Our question concerns Al3Ga2InP6 (Cm): which share of P replaced by N yields a lattice parameter a of 19.520 Å within 0.200 Å? We proceed by running PBEsol calculations in VASP. Calculations are available only at 0, 16.7, 66.7, 83.3 and 100 %, so the answer has to be one of these settings.

At 100 %, the starting point, the result is 16.606 Å.

Starting from the end of the range gave a value that was too low. That leaves settings on one side only. With 66.7 % the result is 18.028 Å.

Fitting a straight line to the last two runs puts the target at about 32 %. We take 16.7 %, as close as we can get, and find 19.636 Å.

That is close enough to 19.520 Å, and the search stops after three runs.